Matching a wanted minimum direct gap across crystals that contain copper

The task: find one of 13 crystals that contain copper whose minimum direct gap is 4.501 eV, within 0.100 eV. We calculate candidates one by one with r2SCAN0 in VASP. PBE provides the relaxed structures. The calculations here start from them. Each candidate comes with a known mean atomic mass, listed below.

| candidate | mean atomic mass (u) |
|---|---|
| ScGaCu2O4 (P-3m1) | 38.2 |
| TaNbCu2S6 (Pmc2_1) | 59.3 |
| CuBiS2 (I-42d) | 84.2 |
| AlGaCu2O4 (P-3m1) | 36.0 |
| CuBr (wurtzite) | 71.7 |
| GaInCu2O4 (P-3m1) | 47.0 |
| AlCuS2 (I-42d) | 38.7 |
| ScCuS2 (I-42d) | 43.2 |
| CuCl (wurtzite) | 49.5 |
| CuF (wurtzite) | 41.3 |
| NaCuSe (P4/nmm) | 55.2 |
| Cu3TeS3Cl (R3m) | 56.2 |
| GaCuS2 (I-42d) | 49.3 |

Among crystals that contain copper, a higher mean atomic mass mostly goes with a smaller minimum direct gap, as earlier results show. This guides our next pick.

1. The search begins with AlCuS2, at a minimum direct gap of 4.038 eV.
2. The value falls short. We choose AlGaCu2O4, whose mean atomic mass of 36.0 u is lower. The calculation yields 4.967 eV.
3. Too high. ScGaCu2O4 has a higher mean atomic mass, 38.2 u. Its result is 4.450 eV.

This is the crystal we are looking for, so the search ends.